Finding the pressure that gives GaInSb2 (R3m) a chosen lattice parameter c

This section describes a search: at which pressure does the lattice parameter c of GaInSb2 (R3m) come to 21.6547 Å, within 0.0200 Å? The calculations were done with PBEsol, using the unnamed code. We can run the calculation at 0, 1, 2 and 4 GPa, and at no other setting.

We start at 4 GPa and obtain 21.4412 Å.

The result so far is too low, and pressure usually shortens the lattice parameters. On that basis the search continues with 2 GPa, which returns 21.6625 Å.

The result lies within the tolerance, which completes the search after two runs.

Interpolation between the runs puts exactly 21.6547 Å at roughly 2.07 GPa.